Locating the pressure that yields a desired band gap for PbS (zinc blende)

This section locates the pressure at which the calculated band gap of PbS (zinc blende) equals 0.09 eV, within 0.03 eV. All runs use PBEsol in the unnamed code. Runs can be carried out only at -2, -1, 0, 0.3, 0.7, 1.5, 3, 5, 7.5 and 10 GPa, with no intermediate settings.

At 0 GPa, the initial calculation yields 0.63 eV. Too high, but a single point leaves the direction open, so a second run follows at 3 GPa. It yields 0.43 eV.

From a straight line through the last two runs, the target lies near 8.10 GPa. Running at the nearest setting, 7.5 GPa, yields 0.16 eV. The change was in the right direction but too small. Moving further, to 10 GPa, yields 0.00 eV. The target of 0.09 eV is bracketed by the neighbouring settings 7.5 GPa and 10 GPa, and no setting lies in between. Of the two, 7.5 GPa comes closer with 0.16 eV, still outside the tolerance. Linear interpolation suggests about 8.59 GPa.